At which share of I replaced by Br does the maximum zone-centre vibration frequency of CsRbSnI6 (F-43m) reach 206.0 cm⁻¹, within 0.9 cm⁻¹? Calculations with PBEsol in VASP 6.6.1 answer this. Runs can only be done at 0, 33.3, 66.7, 83.3 and 100 %. Nothing in between is available.

The first run, at 0 %, gives 158.2 cm⁻¹. Run 1 was at an end of the available range. The value was too low. The search continues on the one remaining side. Setting 33.3 % gives 196.2 cm⁻¹. The value moved toward the target without reaching it. Going further, to 83.3 %, gives 203.6 cm⁻¹. A straight line through the last two runs reaches the target at about 100 %. The nearest available setting is 100 %, which gives 208.2 cm⁻¹. Settings 83.3 % and 100 % are neighbours, and their results enclose 206.0 cm⁻¹. Both miss the tolerance. The best available choice is 100 %, giving 208.2 cm⁻¹, while a straight line between the two results crosses the target at about 92 %.

Below, the runs discussed above are listed in the sequence in which they were performed.

```
share replaced (%)  max. vibration at Γ (cm⁻¹)
0                                        158.2
33.3                                     196.2
83.3                                     203.6
100                                      208.2
```